The question considered here is which strain along [1-100] under uniaxial stress brings the density of HfTaC2 (R-3m) to 13.728 g/cm³, to within 0.008 g/cm³. It is answered by calculations in UPET with PET-OMAD-S. Runs were possible at 0, +0.8, +1.6 and +2.4 % only, and the discussion below is confined to these settings.

As a starting point, the calculation at 0 % gives 13.837 g/cm³.

At +1.6 %, the calculation gives 13.732 g/cm³. This setting was selected because the preceding value was too high and because stretching a crystal usually lowers its density. The result agrees with the target of 13.728 g/cm³ to within the tolerance, so no further runs are required.